The task for Sb2Te3 (R-3m) is to find the share of Te replaced by Se that brings its lattice parameter a to 7.0867 Å, within 0.0200 Å, using r2SCAN+D3(BJ) calculations in VASP. We can run at 0, 33.3, 66.7, 83.3 and 100 %, with nothing in between.

A first run is made at 33.3 % and gives 7.2348 Å.

Above target so far. To find out which way to go, the next run is at 83.3 % and gives 7.0367 Å.

The target should fall at about 71 %, going by a straight line through the last two runs. 66.7 % is the nearest available choice and gives 7.0999 Å.

This meets the tolerance. Search finished.